**Finding the biaxial strain in the (001) plane at which Cs2BrCl (P4/mmm) has the desired volume per atom**

For Cs2BrCl (P4/mmm), the biaxial strain in the (001) plane is sought at which the volume per atom equals 37.1 Å³ to within 0.1 Å³. The calculations use PET-OMAD-S in UPET. The available settings are limited to 0, +1.2, +2.4 and +3.6 %, and no runs can be made at other values.

The initial run at 0 % gives a value of 35.8 Å³.

The value obtained is too low. Physically, stretching a crystal usually gives it more volume. The search accordingly proceeds to +2.4 %, with a result of 37.1 Å³.

The target is 37.1 Å³, and this result falls within the tolerance. The search ends after two runs.